The task is to find the pressure at which the density of states near the Fermi level of SnBi2P2I2 (R3m) reaches 0.53 states/eV per atom, within 0.01 states/eV per atom. We answer this with LDA calculations in SIESTA. The available settings are 0, 1.5, 3 and 6 GPa. Nothing in between can be computed.

The first setting is 0 GPa, which gives 0.57 states/eV per atom. The first run, at the outermost setting, gave a value that is too high. With that, the search can only move in one direction. Next comes 3 GPa, with a result of 0.51 states/eV per atom.

The linear estimate from the last two runs is about 2.0 GPa. At 1.5 GPa, the nearest available setting, we get 0.53 states/eV per atom. The result lies within the tolerance, which completes the search.